# Setting the density of KSbS2 (C2/c) through the choice of biaxial strain in the (001) plane

At which biaxial strain in the (001) plane does the density of KSbS2 (C2/c) come to 3.03 g/cm³, within 0.01 g/cm³? This is determined with PBE in VASP. Runs exist for -0.75, 0, +0.75 and +1.5 % and for no other setting.

The calculation at 0 % comes first and gives 3.00 g/cm³. The result is too low. It is known that stretching a crystal usually lowers its density, which points to −0.75 %. The run at −0.75 % gives 3.03 g/cm³. The result matches the target of 3.03 g/cm³ within tolerance, and no further runs are needed.